The uniaxial stress of MgO (rock salt) should come to 2.27 GPa, within 0.50 GPa. The strain along [001] under uniaxial stress that achieves this is sought with PBEsol in VASP. At -2, -1, +1 and +2 % a run is possible, and at no other setting.

A first calculation at −2 % returns −5.83 GPa.

Current value: too low. It is known that more stretching needs more tensile stress. Accordingly, +1 % comes next and gives 2.42 GPa.

This lies within the tolerance. Done in two runs.